The task was to identify which of 10 films that contain indium has an ionisation energy of 5.2 eV within 0.1 eV. The ionisation energy was computed successively for individual candidates with PBEsol in VASP 6.6.1. The following table gives the band gap of the candidates, taken from earlier calculations.

| candidate | crystal structure | film | band gap (eV) |
|---|---|---|---|
| AlGaIn3As5(010) | Cm | 4.2 Å | 1.6 |
| Ga4InSbAs4(11-20) | R3m | 4.1 Å | 1.4 |
| AlInAs2(11-20) | R3m | 4.2 Å | 1.7 |
| Ga3In2SbAs4(100) | I-4m2 | 8.4 Å | 0.5 |
| GaInAs2(100) | Pmn2_1 | 6.2 Å | 0.5 |
| In3As2P(010) | Imm2 | 6.4 Å | 0.5 |
| In6SbAs3P2(10-10) | P31m | 19.3 Å | 0.5 |
| In3Sb2As(11-20) | P3m1 | 6.8 Å | 0.2 |
| Ga3In3As5N(100) | – | 12 Å, N at the surface | 0.6 |
| AlInO3(11-20) | R3c | 10.3 Å | 1.8 |

Among films that contain indium, a larger band gap has mostly been found together with a higher ionisation energy in earlier results, and the selection of candidates was guided accordingly.

1. We began with In6SbAs3P2(10-10), for which the ionisation energy is 4.9 eV.
2. Since the result is too low, Ga3In3As5N(100), whose band gap is larger at 0.6 eV, was calculated next, giving 4.9 eV.
3. With the value below the target, the search moved to Ga4InSbAs4(11-20), a crystal with a larger band gap (1.4 eV), which gives 5.1 eV.

As this value matches the target within the tolerance, the search ends with this crystal, after three runs in total.